### Finding a crystal with a specified minimum direct gap among crystals that contain gallium

We screen 9 crystals that contain gallium for a minimum direct gap of 0.8 eV, with a tolerance of 0.1 eV. Each calculation uses r2SCAN in the unnamed plane-wave code and treats a single candidate. Previous calculations provide the mean nearest-neighbour distance for all candidates. The table below collects them.

| candidate | mean nearest-neighbour distance (Å) |
|---|---|
| GaInS3 (P6_3/mmc) | 2.458 |
| Al2GaInN4 (I-4) | 1.933 |
| Ga2InAsP2 (Imm2) | 2.410 |
| AlGa2In3N6 (Cm) | 1.985 |
| AlGa2In3N6 (P3m1) | 2.002 |
| Al2GaAs3 (P3m1) | 2.456 |
| YGaO3 (R-3c) | 2.014 |
| ZnGaAgSe3 (Cm) | 2.445 |
| Zn2GaPN4 (I-4) | 1.786 |

Earlier results for crystals that contain gallium show that a larger mean nearest-neighbour distance mostly goes with a smaller minimum direct gap. This trend guides the choice of candidates.

The first candidate is GaInS3. Its minimum direct gap comes out as 0.3 eV.

This falls short of the target. The next candidate has a smaller mean nearest-neighbour distance. We choose Ga2InAsP2, with 2.410 Å, which yields 1.2 eV.

The last two results define a straight line. It meets the target at a mean nearest-neighbour distance of roughly 2.431 Å. We take ZnGaAgSe3 (2.445 Å), the nearest candidate left, and obtain 0.6 eV.

A total of three runs did not yield the wanted crystal. The search rule, together with these results, points to a mean nearest-neighbour distance between 2.410 Å and 2.445 Å. None of the untried candidates has a mean nearest-neighbour distance within these bounds. The result closest to the target was that of ZnGaAgSe3, at 0.6 eV.